## Selection by effective hole mass from crystals that contain titanium

Which of 15 crystals that contain titanium has an effective hole mass of 2.36 mₑ, within 0.07 mₑ? Effective hole mass is calculated for one candidate at a time with r2SCAN in VASP. Table: band gap per candidate, from earlier calculations.

<table>
<tr><th>candidate</th><th>structure</th><th>band gap (eV)</th></tr>
<tr><td>ZrHf2TiO8</td><td>R3m</td><td>2.4</td></tr>
<tr><td>La3Ti2N3O4</td><td>I-4m2</td><td>1.4</td></tr>
<tr><td>BaCaTi2O6</td><td>Amm2</td><td>2.5</td></tr>
<tr><td>Ti4PdPt3Sn4</td><td>P-43m</td><td>0.8</td></tr>
<tr><td>TiGe3O8</td><td>C2/m</td><td>2.2</td></tr>
<tr><td>Ti2GeO6</td><td>C222</td><td>4.2</td></tr>
<tr><td>BaSrZrTiO6</td><td>F-43m</td><td>2.9</td></tr>
<tr><td>HfTi3O8</td><td>Pmmm</td><td>2.2</td></tr>
<tr><td>TiRuTe</td><td>half-Heusler</td><td>1.0</td></tr>
<tr><td>Hf2TiSiO8</td><td>Cmm2</td><td>2.5</td></tr>
<tr><td>Ti3Si5C8</td><td>P-4</td><td>1.3</td></tr>
<tr><td>Ti2Pb3O7</td><td>I4/mmm</td><td>1.8</td></tr>
<tr><td>TiSiO4</td><td>I4_1md</td><td>2.1</td></tr>
<tr><td>Hf3TiO8</td><td>I-42m</td><td>3.8</td></tr>
<tr><td>Mg2TiGeO6</td><td>Cc</td><td>4.3</td></tr>
</table>

For crystals that contain titanium, earlier results indicate that the effective hole mass is mostly larger where the band gap is larger. Candidates are selected accordingly.

Candidate 1: HfTi3O8, result 2.17 mₑ. The result falls short of the target. The next choice, ZrHf2TiO8, has a larger band gap of 2.4 eV and gives 0.75 mₑ. With ZrHf2TiO8, the search moved away from the target, showing that band gap is not all that counts. Since the value is below the target, Mg2TiGeO6 is chosen for its larger band gap (4.3 eV). Result: 3.76 mₑ. A straight line through the last two results puts the target at a band gap of about 3.4 eV. Of the candidates left, Hf3TiO8 comes nearest, at 3.8 eV, and it gives 1.63 mₑ. Fitting a straight line to the last two points gives a band gap of about 4.0 eV. Ti2GeO6, at 4.2 eV, is the nearest match left. It yields 2.33 mₑ. With 2.33 mₑ, Ti2GeO6 meets the target of 2.36 mₑ after five runs.